For ZnAl2O4 (spinel), we want the strain along [001] under uniaxial stress that gives an isotopically pure lattice thermal conductivity at 300 K of 27.2 W/(m K) within 0.1 W/(m K). Calculations with PBEsol in VASP 6.6.1 settle this. The set of possible settings is limited to 0, +0.8, +1.6 and +2.4 %.

Starting at 0 %, we get 29.6 W/(m K). Since the first run already used a setting at the edge of the range and gave too high a value, only one direction is left. The run with +0.8 % gives 29.3 W/(m K). The step helped but did not go far enough. At +1.6 %, further along, the result is 28.3 W/(m K). A linear estimate from the last two runs puts the target near +2.48 %. We run at +2.4 %, the closest setting available, and get 27.2 W/(m K). That is within the tolerance, which ends the search after four runs.

For reference, here are all the runs in the order they were carried out.

<table>
<tr><th>strain (%)</th><th>lattice thermal conductivity at 300 K, single isotopes (W/(m K))</th></tr>
<tr><td>0</td><td>29.6</td></tr>
<tr><td>0.8</td><td>29.3</td></tr>
<tr><td>1.6</td><td>28.3</td></tr>
<tr><td>2.4</td><td>27.2</td></tr>
</table>